Finding the pressure that gives Ag2PdPbO4 (I-4m2) a chosen lattice parameter c

The question is which pressure gives Ag2PdPbO4 (I-4m2) a lattice parameter c of 10.229 Å, with a tolerance of 0.020 Å. Runs with PBEsol in Quantum ESPRESSO 7.5 settle it. We can run the calculation only at 0, 1.5, 3 and 4.5 GPa.

At 0 GPa, the starting point, the calculation yields 10.442 Å. So far the value is too high. Given that pressure usually shortens the lattice parameters, the search turns to 3 GPa, where the calculation yields 10.067 Å. A straight line through the last two runs reaches the target at about 1.7 GPa. The nearest available setting is 1.5 GPa, and it gives 10.231 Å. This meets the target 10.229 Å within the tolerance and ends the search after three runs.